Among 12 films with (111) faces that contain cobalt, the one with a density of states near the Fermi level of 1.17 states/eV per atom, within 0.02 states/eV per atom, is sought. The density of states near the Fermi level is calculated with PBEsol in the unnamed plane-wave code for one candidate at a time.

The mean nearest-neighbour distance of each candidate, known from earlier calculations, is listed below.

| candidate | crystal structure | film | mean nearest-neighbour distance (Å) |
|---|---|---|---|
| TiCo3(111) | Cu3Au type | 10.2 Å | 2.4665 |
| CoNi6Cu(111) | – | 8 Å, Co at the surface | 2.4132 |
| CoPt3(111) | Cu3Au type | 8.8 Å | 2.6508 |
| Zn2Co3Pt15(111) | – | 11 Å, Zn at the surface | 2.6711 |
| Fe2Co3Pt15(111) | – | 11 Å, Fe at the surface | 2.6713 |
| CoSi2(111) | fluorite | 15.3 Å | 2.2875 |
| Ti2Co3Pt3(111) | – | 8 Å, Pt at the surface | 2.4634 |
| Co(111) | Fd-3m | 9.4 Å | 2.3472 |
| TaCo3(111) | Cu3Au type | 6.2 Å | 2.4877 |
| Fe2Co3Ni3(111) | – | 8 Å, Co at the surface | 2.4186 |
| Ti2Co3Rh3(111) | – | 8 Å, Rh at the surface | 2.4763 |
| Ti2Co3Pt15(111) | – | 11 Å, Ti at the surface | 2.6812 |

In earlier results for films with (111) faces that contain cobalt, the density of states near the Fermi level is mostly higher when the mean nearest-neighbour distance is larger. The selection of candidates is based on this.

The calculation of Ti2Co3Rh3(111) is carried out first and gives 1.22 states/eV per atom. This result is above the target, so a crystal with a smaller mean nearest-neighbour distance is taken next: Ti2Co3Pt3(111), whose mean nearest-neighbour distance is 2.4634 Å. It gives 0.89 states/eV per atom. This result is below the target, so a crystal with a larger mean nearest-neighbour distance is taken next: TiCo3(111), whose mean nearest-neighbour distance is 2.4665 Å. It gives 1.18 states/eV per atom. The search ends here, since this crystal reaches the target of 1.17 states/eV per atom within the tolerance after three runs.